At which strain along [11-20] under uniaxial stress does the uniaxial stress of CdS (wurtzite) come to 0.41 GPa, within 0.09 GPa? This is determined here with PET-MAD-S 1.6 calculations carried out in UPET. The calculations are possible at the settings -2, -1, +1 and +2 % and at no others.

The initial run is made at +2 % and gives 0.88 GPa.

More stretching needs more tensile stress, as is known from physics. With the current value too high, this fixes the side on which the next setting lies, and −1 % was therefore run. Its result was −0.48 GPa.

Drawing a straight line through the last two runs places the target near +1.0 %. The closest setting that can be used is +1 %, and there the result is 0.41 GPa.

This is within the tolerance, and the search ends here after three runs.

Each of the runs mentioned above is listed in the table that follows, in the order of calculation.

| strain (%) | uniaxial stress (GPa) |
|---|---|
| 2 | 0.88 |
| −1 | −0.48 |
| 1 | 0.41 |